### Screening crystals that contain silicon for a target minimum direct gap

Which of 13 crystals that contain silicon reaches a minimum direct gap of 6.163 eV, within 0.200 eV? To answer this, I computed the minimum direct gap of one candidate at a time with revPBE in SIESTA 5.4.2. For all candidates the mean atomic mass is available beforehand. I list it in the following table.

| candidate | mean atomic mass (u) |
|---|---|
| Si2SnO6 (C222) | 30.10 |
| Hf2SiPbO8 (I-4m2) | 60.02 |
| SiO2 (I4_1/amd) | 20.03 |
| Si2Ge (P-3m1) | 42.93 |
| MgSiN2 (I-42d) | 20.10 |
| SiO2 (P6_222) | 20.03 |
| SiSn (wurtzite) | 73.40 |
| Si3SnO8 (P2/m) | 27.58 |
| TiSi3O8 (R3m) | 21.68 |
| Si5GeN8 (I-4) | 23.22 |
| TiSiO4 (Cmmm) | 23.32 |
| Si2CO6 (C2) | 18.24 |
| SiPbO3 (cubic perovskite) | 56.66 |

The choice of candidates was guided by earlier results for crystals that contain silicon, in which a higher mean atomic mass was mostly accompanied by a smaller minimum direct gap.

I began with Si2Ge and found a minimum direct gap of 0.859 eV. The value falls short of the target. I therefore chose a candidate with a lower mean atomic mass, namely Si2CO6 (18.24 u), and obtained 6.158 eV. With this result inside the tolerance, I identified this crystal as the one sought.